# TaPbSe2 (P-6m2): finding the share of Se replaced by S that gives the wanted lattice parameter a

This page records a search for the share of Se replaced by S that brings the lattice parameter a of TaPbSe2 (P-6m2) to 3.36 Å (tolerance 0.01 Å), using LDA in VASP. Runs are possible at 0, 33.3, 50, 83.3 and 100 % and at no other settings.

First run: 83.3 %, result 3.32 Å.

That is too low, and one run does not show which way to go, so I tried 50 %. It gives 3.34 Å.

Still short of the target in the same direction. At 33.3 % the result is 3.36 Å.

The target of 3.36 Å is met within the tolerance, and the search stops.